A surface energy of 0.316 J/m², within 0.010 J/m², is looked for among 10 films that contain cadmium. Candidates are calculated singly with PET-OMat-S+D3(BJ) in UPET. From earlier calculations, the following values of mean nearest-neighbour distance are available for the candidates:

```
candidate          crystal structure    film  mean nearest-neighbour distance (Å)
Zn2CdSeS2(11-20)                P3m1   5.9 Å                                 2.36
Cd2HgTe2Se(11-20)               P3m1   4.5 Å                                 2.69
ZnCdSe2(010)                  Pmc2_1  14.4 Å                                 2.50
CdSnO3(11-20)                    R-3  11.0 Å                                 2.09
Be2CdHgS4(11-20)                P3m1   3.7 Å                                 2.19
Zn3CdS4(11-20)                  P3m1   9.8 Å                                 2.33
Cd6Te5Se(10-10)                 P31m  20.8 Å                                 2.75
CdTe(11-20)                 wurtzite   9.3 Å                                 2.79
CdSe(10-10)                 wurtzite   3.7 Å                                 2.60
Cd5Te2Se3(100)                  Imm2   6.8 Å                                 2.66
```

Previous calculations on films that contain cadmium mostly show a lower surface energy for those with a larger mean nearest-neighbour distance. The search was guided accordingly.

The first candidate is CdSe(10-10), for which 0.368 J/m² is obtained.

The result is above the target. Cd5Te2Se3(100), whose mean nearest-neighbour distance is larger (2.66 Å), is calculated next, and 0.424 J/m² is obtained.

For Cd5Te2Se3(100), the value moved away from the target, contrary to the rule of thumb. The mean nearest-neighbour distance is therefore not the only factor, and the search goes on. With the result above the target, Cd6Te5Se(10-10) is calculated next, as its mean nearest-neighbour distance of 2.75 Å is larger. This yields 0.332 J/m².

The linear estimate from the last two results is a mean nearest-neighbour distance of about 2.77 Å. The remaining candidate nearest to that is CdTe(11-20), at 2.79 Å, and it gave 0.320 J/m².

Since the result lies within the tolerance of the target, the search among the crystals is ended here, after four runs.